The question here is which of 8 films with (10-10) faces has an electron affinity of 3.956 eV, within 0.050 eV, where the electron affinity is calculated with PBE+D3(BJ) in SIESTA one candidate at a time. These calculations start from structures that had already been relaxed with PBEsol. For each candidate, the band gap is known from earlier work, and the table below summarises it.

| candidate | crystal structure | film | band gap (eV) |
|---|---|---|---|
| CdO(10-10) | wurtzite | 9.4 Å | 0.5 |
| GaSb(10-10) | wurtzite | 3.7 Å | 1.3 |
| AlInCu2O4(10-10) | P-3m1 | 8.0 Å | 0.5 |
| GaInO3(10-10) | P6_3/mmc | 5.8 Å | 1.4 |
| In6SbAs2P3(10-10) | P31m | 19.2 Å | 0.7 |
| CdSe(10-10) | wurtzite | 11.2 Å | 1.4 |
| ZnTe(10-10) | wurtzite | 14.8 Å | 1.9 |
| AlP(10-10) | wurtzite | 13.4 Å | 1.7 |

Since earlier results for films with (10-10) faces show that those with a larger band gap mostly have a smaller electron affinity, we let the band gap guide which candidate comes next. The search begins with GaSb(10-10), at 3.478 eV. Because the result is too low, we choose CdO(10-10) next, whose band gap of 0.5 eV is smaller. Its value is 5.127 eV. The target lies below this value. The next crystal should have a larger band gap, and In6SbAs2P3(10-10), at 0.7 eV, is chosen. Its result is 3.985 eV. With this result the search is complete, as this crystal is the one we set out to find.